Searching crystals that contain magnesium for a target minimum direct gap

We ask which of 12 crystals that contain magnesium has a minimum direct gap of 3.2 eV, within 0.2 eV. We compute the minimum direct gap for one candidate at a time with HSE06 in the unnamed code. The crystal structures were relaxed beforehand with PBEsol. For guidance, the known mean atomic mass of each candidate appears below.

```
candidate            mean atomic mass (u)
MgRh2O4 (spinel)                     42.0
MgZnSe2 (R3m)                        61.9
MgAlInO4 (R3m)                       32.9
MgZnO2 (Cmmm)                        30.4
MgZnSnO3 (P3m1)                      42.7
MgTiO3 (R-3)                         24.0
Mg3CdO4 (Pm)                         31.2
Mg4Hg2Te3Se3 (P3m1)                  93.2
MgTe3 (P-42_1m)                     101.8
MgHfTa2O8 (P2)                       57.7
Mg2Zn3CdO6 (R3)                      37.8
MgZnGeO3 (P3m1)                      35.1
```

Earlier results for crystals that contain magnesium show that a higher mean atomic mass mostly goes with a smaller minimum direct gap. This trend guides the choice of candidates. The search begins with MgZnO2. Its minimum direct gap is 3.7 eV. This exceeds the target. The next candidate has a higher mean atomic mass. We choose Mg2Zn3CdO6, with 37.8 u, which yields 2.9 eV. We draw a straight line through the last two results. It places the target near a mean atomic mass of 35.0 u. The nearest remaining candidate, MgZnGeO3 at 35.1 u, gives 1.6 eV. Against the rule of thumb, MgZnGeO3 increases the distance to the target. The mean atomic mass is thus not all that counts. Since the value is below the target, we try Mg3CdO4, with a lower mean atomic mass of 31.2 u. This gives 3.3 eV. This crystal is therefore the one sought, and the search ends.